Find the pressure for which the lattice parameter c of Ge3SnTe4 (Pmmm) equals 8.549 Å, within 0.005 Å. The calculations use r2SCAN and run in VASP. The runs can be done at 0, 0.5, 1 and 2 GPa. No other settings are possible.

Start with 0 GPa. The calculation returns 8.601 Å. We have a value that is too high. It is known that pressure usually shortens the lattice parameters. This points to 0.5 GPa as the next setting. That run gives 8.575 Å. A straight line through the last two runs reaches the target at about 1.00 GPa. The nearest setting available is 1 GPa. It gives 8.550 Å. The target of 8.549 Å is reached within the tolerance. The search ends after three runs.